We search 13 crystals of four elements for a formation energy of −2.61 eV/atom within 0.10 eV/atom, calculating each candidate separately with r2SCAN in VASP 6.6.1. Each candidate already has a volume per atom from earlier calculations. The table collects these values.

| candidate | structure | volume per atom (Å³) |
|---|---|---|
| NbV8MoSi6 | I-42m | 13.427 |
| TaWSi2C4 | P3m1 | 11.933 |
| NaHf2AlO6 | P4/mmm | 12.870 |
| ZrHf2Ti2O10 | R3m | 10.160 |
| TaNb3As2N2 | Cm | 14.076 |
| K4CdAsP | R3m | 37.254 |
| Ni3Cu2PdSn2 | Pn-3m | 13.699 |
| Ag2WSnO6 | R-3 | 12.052 |
| BaTi2SnO6 | P4/mmm | 12.392 |
| SrCaSn2O6 | Imm2 | 12.973 |
| TiTaVSi6 | P2 | 13.670 |
| TiNbW2O8 | Pmmm | 11.182 |
| HfVSiC | R3m | 13.613 |

The search draws on a trend from earlier results: crystals of four elements with a larger volume per atom mostly have a higher formation energy. First, we calculate BaTi2SnO6 and obtain −2.91 eV/atom. The result falls short of the target. We pick TaNb3As2N2, with a larger volume per atom of 14.076 Å³, and obtain −0.80 eV/atom. A linear estimate through the last two results gives a volume per atom of about 12.631 Å³ for the target. NaHf2AlO6, at 12.870 Å³, comes closest among those left and yields −2.66 eV/atom. With −2.66 eV/atom, NaHf2AlO6 meets the target of −2.61 eV/atom. The search takes three runs.